The question here is at which thickness of a film with (001) faces the electron affinity of ScN (rock salt) reaches 3.24 eV, within 0.02 eV. It is answered with LAK calculations in VASP. Before these calculations, each structure was relaxed with PBE. For this question the available runs cover 6.8, 9, 11.3 and 13.5 Å only.

The search begins at 13.5 Å, where the result is 3.32 eV.

Too high at the extreme setting, so the next run moves inward. At 11.3 Å the result is 3.24 eV. The value is close enough to the target of 3.24 eV, which ends the search after two runs.